Which biaxial strain in the (100) plane gives ThSbTe (P4/nmm) the wanted in-plane stress

At which biaxial strain in the (100) plane does the in-plane stress of ThSbTe (P4/nmm) reach -1.58 GPa, within 0.20 GPa? We answer this with r2SCAN calculations in the unnamed plane-wave code. Only the settings -2, -1, +1 and +2 % are available for runs.

We start at -2 % and obtain -2.31 GPa.

So far the result is too low. It is known that more stretching needs more tensile stress, so -1 % is the next setting to try. It gives -1.12 GPa. No setting reaches the target. -2 % and -1 % are neighbouring settings whose results bracket -1.58 GPa, but neither lies within the tolerance. The closer one is -1 %, with -1.12 GPa. A straight line between the two results reaches the target at about -1.4 %.